Sn2PClO4 (Ama2): minimum direct gap as a function of biaxial strain in the (001) plane

For Sn2PClO4 (Ama2), the biaxial strain in the (001) plane was sought at which the minimum direct gap equalled 2.440 eV to within 0.010 eV. The minimum direct gap was calculated with PBEsol using VASP. Runs were possible only at the following settings: -1.6, -0.8, 0, +0.8 and +1.6 %.

A first calculation was carried out at 0 % and gave 2.488 eV.

The result exceeded the target. With only one run, the direction of change was not yet known, so a further run was made at +1.6 %, which gave 2.582 eV.

A straight line through the last two results reached the target at about -0.82 %. The nearest available setting was -0.8 %, which gave 2.434 eV.

As this was within the tolerance, the search stopped at that point.